We searched 9 crystals of space group R3m that contain tellurium for a crystal whose effective hole mass equals 0.398 mₑ to within 0.008 mₑ, calculating one candidate at a time with r2SCAN in VASP.

The minimum direct gap of each candidate, known from earlier calculations, is listed below.

```
candidate    minimum direct gap (eV)
Mg5Te3Se2                       2.42
Cd4Te2SeS                       0.50
Cd5Te4Se                        0.82
ZnCd4Te4Se                      0.87
Ge4PbTe2Se3                     0.79
Zn4PbTe4Se                      1.02
CdSnTe2                         1.32
ZnCd2Hg2Te5                     0.35
MgHg2PbTe4                      0.47
```

Among crystals of space group R3m that contain tellurium, earlier results showed that the effective hole mass was mostly larger where the minimum direct gap was larger, and candidates were chosen accordingly.

For Ge4PbTe2Se3, the first crystal calculated, the result was 0.280 mₑ. The next candidate, CdSnTe2, was chosen for its larger minimum direct gap of 1.32 eV, because the previous value was too low. It gave 0.400 mₑ. This value agreed with the target of 0.398 mₑ within the tolerance, and the crystal was taken as the one sought.